### Target transverse speed of sound search across crystals of space group Cmmm

We search 14 crystals of space group Cmmm for one with a transverse speed of sound of 1.744 km/s, give or take 0.100 km/s, running SevenNet-l3i5 in SevenNet 0.13.0 for one candidate at a time. The mean atomic mass is already known for every candidate:

| candidate | mean atomic mass (u) |
|---|---|
| Mn3Zn4Pt | 77.7 |
| Ir3RuO8 | 67.1 |
| AlCu2Ir | 86.6 |
| LaZn2Pt3 | 142.5 |
| ZrGeO4 | 38.0 |
| NbMo3 | 95.2 |
| TiSiO4 | 23.3 |
| Pb4TeSe3 | 149.2 |
| ZrHfN | 94.6 |
| WMoSi4 | 65.4 |
| Sc2AlInN4 | 36.0 |
| ZrSiO4 | 30.6 |
| IrRuO4 | 59.5 |
| HfSiO4 | 45.1 |

Earlier results for crystals of space group Cmmm show that those with a higher mean atomic mass mostly have a lower transverse speed of sound. This guides the choice of candidates. We start with AlCu2Ir and get 2.350 km/s. Since the value is too high, we try NbMo3, which has a higher mean atomic mass (95.2 u). Result: 1.995 km/s. That is too high, so we move to a crystal with a higher mean atomic mass: LaZn2Pt3, at 142.5 u. It gives 1.706 km/s. This crystal is the one the search looks for, so it stops here.